**Search for a given volume per atom among crystals of three elements**

The question addressed here is which of 12 crystals of three elements has a volume per atom of 24.84 Å³, within 0.50 Å³. The volume per atom is calculated for one candidate at a time with PBE in VASP 6.6.1.

For all candidates, the mean atomic mass is available beforehand and appears in the table that follows.

| candidate | structure | mean atomic mass (u) |
|---|---|---|
| AlBAs2 | P-4m2 | 46.9 |
| ScSbTe3 | P6/mmm | 109.9 |
| Be3CdO4 | P-6m2 | 25.4 |
| ZnBe3Te4 | P1 | 75.4 |
| ZrHf2Ge3 | P4mm | 111.0 |
| CdS2O2 | P-3m1 | 41.7 |
| ErAlF2 | P4/mmm | 58.1 |
| Si2GeC3 | P6/mmm | 27.5 |
| ZrSn3O8 | Pmm2 | 47.9 |
| Ga5InAs6 | P-4m2 | 76.1 |
| TmAuB3 | P6_3/mmc | 79.7 |
| Be2Cd2O | I4/mmm | 51.8 |

Prior results for crystals of three elements suggest that the volume per atom is mostly larger where the mean atomic mass is higher, and the search makes use of this relation.

For ErAlF2, the first candidate, the volume per atom is found to be 20.16 Å³. Since the value falls short of the target, the search turns to a crystal with a higher mean atomic mass, namely ZnBe3Te4 (75.4 u). The result is 24.41 Å³. With this value the search is complete, as this crystal meets the requirement.